Finding a target minimum direct gap among films with (100) faces

Which of these 9 films with (100) faces reaches a minimum direct gap of 1.7 eV, to within 0.1 eV? Candidates were calculated one by one, PBEsol in the unnamed plane-wave code. Each candidate already has a calculated mean nearest-neighbour distance from earlier work. These are the values:

```
candidate,crystal structure,film,mean nearest-neighbour distance (Å)
ZrGeO4(100),C2/m,16.9 Å,1.85
In3SbAsP(100),Imm2,4.4 Å,2.58
YTaO4(100),P2_1,10.2 Å,2.00
MgSn2Pb2Se5(100),Imm2,8.3 Å,2.72
Li2ScInO4(100),I-4m2,8.5 Å,2.09
Ga3In2As5(100),I-4m2,8.2 Å,2.48
BeO(100),P4_2/mnm,11.5 Å,1.58
Al3BiAs2(100),I-4m2,8.3 Å,2.49
AlAgHg2S4(100),I-42m,11.5 Å,2.32
```

The choice is guided by earlier results for films with (100) faces, where a larger mean nearest-neighbour distance mostly came with a smaller minimum direct gap. First candidate: BeO(100), with a minimum direct gap of 5.9 eV. Since the value is too high, a larger mean nearest-neighbour distance is needed. Ga3In2As5(100), with 2.48 Å, gives 0.9 eV. From a straight-line estimate the target should lie at a mean nearest-neighbour distance of about 2.34 Å. Next is AlAgHg2S4(100) (2.32 Å), giving 1.3 eV. Linear estimate from the last two points: mean nearest-neighbour distance about 2.16 Å. Nearest candidate left: Li2ScInO4(100) at 2.09 Å. Result: 3.0 eV. Result after four runs: no hit. Based on the values so far and the search rule, the crystal being sought should have a mean nearest-neighbour distance between 2.09 Å and 2.32 Å, but none of the untried candidates falls in that range. Closest was AlAgHg2S4(100) at 1.3 eV.